## A target mean nearest-neighbour distance among crystals that contain zirconium

Target: a mean nearest-neighbour distance of 2.218 Å, with a tolerance of 0.020 Å, from a pool of 12 crystals that contain zirconium. We calculate candidates one by one with MACE-MPA-0 in MACE. For all candidates the mean atomic mass is known in advance:

```
candidate	mean atomic mass (u)
SrZrO2 (R3m)	52.71
Sr3Zr2RuO9 (P4/mmm)	46.02
ZrHfGe2O8 (Pmmm)	45.25
ZrHfTi2O8 (P422)	41.12
BaCaZr2O6 (Pmm2)	45.59
Zr4Ta4SiCN4 (C222)	84.63
Zr4CuAuSe8 (F-43m)	89.80
ZrTiGe4O12 (C2)	34.53
ZrTi2NbSi4 (Pm)	49.03
SrZr2PbO6 (P4/mmm)	57.33
BaSrZrRuO6 (Cm)	51.32
Zr4SO7 (Pmm2)	42.41
```

Among crystals that contain zirconium, a higher mean atomic mass has mostly gone with a larger mean nearest-neighbour distance in earlier results. That guides which candidate we try. For ZrTi2NbSi4, the first candidate, the mean nearest-neighbour distance is 2.509 Å. Too high. We move to a lower mean atomic mass and take ZrTiGe4O12, with 34.53 u, which gives 1.780 Å. A linear estimate through the last two points suggests a mean atomic mass near 43.24 u. Zr4SO7, with 42.41 u, is the nearest candidate left, and it gives 2.097 Å. Below the target, so a higher mean atomic mass is next: Sr3Zr2RuO9 with 46.02 u. Result: 2.208 Å. That is close enough to 2.218 Å. This crystal is the answer, and the search took four runs.